Which of 10 crystals of three elements has a longitudinal speed of sound of 7.35 km/s, within 0.20 km/s? To answer this, the longitudinal speed of sound is calculated for one candidate at a time with SevenNet-l3i5 in SevenNet 0.13.0.

For each candidate, the volume per atom is already known from previous calculations and is tabulated below.

| candidate | structure | volume per atom (Å³) |
|---|---|---|
| Ta3Si2Ge4 | C222 | 15.911 |
| GaIn3Sb4 | P-43m | 34.887 |
| V2SnC | P6_3/mmc | 13.736 |
| Hf2ZnO5 | Cmcm | 13.650 |
| ZrMoN2 | P-6m2 | 11.333 |
| NbAlO4 | P2_1 | 10.210 |
| Cd2TeSe | P-4m2 | 33.053 |
| Mn3Ni3Sn2 | Amm2 | 13.706 |
| Al2CoAg | P4/mmm | 14.057 |
| CoNiPd2 | Cm | 13.362 |

In earlier results for crystals of three elements, a lower longitudinal speed of sound was mostly found where the volume per atom was larger. This relation, limited to crystals of three elements, is used to select candidates.

Beginning with GaIn3Sb4, the result is 3.15 km/s.

The result is below the target, which points to a crystal with a smaller volume per atom. NbAlO4, whose volume per atom is 10.210 Å³, gives 7.98 km/s.

A linear estimate based on the last two results puts the required volume per atom at about 13.429 Å³. The nearest candidate left is CoNiPd2, with 13.362 Å³, and the calculation gives 5.04 km/s.

A straight line through the last two results puts the target at a volume per atom of about 10.885 Å³. Of the candidates left, ZrMoN2 comes closest (11.333 Å³), and it gives 7.36 km/s.

The search therefore ends here, after four runs, with this crystal as the answer.